Which of 13 crystals of three elements has a Fermi velocity of 2.1 ×10⁵ m/s, within 0.3 ×10⁵ m/s? I calculate the Fermi velocity with PBEsol in Quantum ESPRESSO 7.5, one candidate at a time. Earlier calculations provide the mean nearest-neighbour distance for all candidates, as follows.

```
candidate     structure  mean nearest-neighbour distance (Å)
Nb2CO              R-3m                                 2.19
Fe2AsBr           P-6m2                                 2.41
AlCoPt2             R3m                                 2.52
FeCo2Pt           P-6m2                                 2.48
TaCu2Ir          P4/mmm                                 2.63
FeCo2Pd          I4/mmm                                 2.56
MgNiSb     half-Heusler                                 2.60
Cu2AgPt            R-3m                                 2.64
Ni2SbBr           P-6m2                                 2.57
Ni2CuSn           F-43m                                 2.56
TaMnB2             Amm2                                 2.04
Li2CuPb           F-43m                                 2.75
CuAgAu2         Heusler                                 2.73
```

I choose the next candidate using a trend seen earlier for crystals of three elements: where the mean nearest-neighbour distance is larger, the Fermi velocity is mostly higher as well.

The search begins with MgNiSb. Its Fermi velocity is 6.9 ×10⁵ m/s. That is too high, so I take a crystal with a smaller mean nearest-neighbour distance next: Fe2AsBr, whose mean nearest-neighbour distance is 2.41 Å. It gives 2.2 ×10⁵ m/s. That matches the target of 2.1 ×10⁵ m/s within the tolerance, and I stop after two runs.